## Screening crystals that contain indium for a given Debye temperature

The question is which of 9 crystals that contain indium has a Debye temperature within 6 K of 289 K. Calculations with PBEsol in the unnamed code are made for one candidate after another.

Earlier calculations provide the volume per atom of the candidates. The following table summarises them.

| candidate | structure | volume per atom (Å³) |
|---|---|---|
| InAs | zinc blende | 28.2 |
| GaIn6As7 | R3 | 27.3 |
| In2BAsP2 | Cm | 20.6 |
| InAg5 | P-62m | 17.3 |
| AlGaInSb3 | Cm | 30.6 |
| GaIn6Sb7 | R3 | 33.7 |
| AlInPt6 | P4/mmm | 15.2 |
| InPO4 | I4_1/amd | 11.1 |
| InPd5 | P-62m | 15.3 |

Earlier results for crystals that contain indium show that those with a larger volume per atom mostly have a lower Debye temperature. This guides the choice of candidates. The search starts with InAg5, which gives 206 K. Since the result is too low, AlInPt6 is chosen next for its smaller volume per atom of 15.2 Å³. It yields 290 K. This value is within the tolerance. The search thus ends after two runs with this crystal.